The target is a volume per atom of 13.811 Å³ for Ba2ZrTiO6 (P4/mmm), within 0.010 Å³. I varied the strain along [110] under uniaxial stress and calculated each setting with PBEsol in GPAW. At the moment the only settings I can compute are 0, +1, +2 and +3 %.

I started at 0 %. That gives 13.593 Å³.

Right now the value is too low. Since stretching a crystal usually gives it more volume, I moved to +1 %. The value there is 13.666 Å³.

A linear estimate through the last two runs points to about +3.0 %. +3 % is the nearest setting available, and it gives 13.817 Å³.

That is within the tolerance, so the search stops here.